A target density among crystals of two elements

Using UPET 0.3.1 at the PET-OMAD-S level, we looked for a crystal among 10 crystals of two elements whose density is 8.10 g/cm³, within 0.30 g/cm³, one calculation at a time.

The mean atomic mass is already known for each candidate:

| candidate | structure | mean atomic mass (u) |
|---|---|---|
| Bi2Se | I4_1/amd | 166 |
| YN | rock salt | 51 |
| PtH4 | I4_1md | 40 |
| KHg2 | Imma | 147 |
| W4Mo | I4/m | 166 |
| HfH2 | I4/mmm | 60 |
| NbCu | CsCl type | 78 |
| Si2C | Cm | 23 |
| SiSe2 | I-42d | 62 |
| Si2Ge | P-3m1 | 43 |

Earlier results for crystals of two elements suggest that the density is mostly higher where the mean atomic mass is higher, and the search uses this as a guide. The search starts with Bi2Se, giving 8.81 g/cm³. That is too high, so next is a crystal with a lower mean atomic mass: KHg2, at 147 u. It gives 8.13 g/cm³. That identifies the crystal sought, and no further candidates are needed.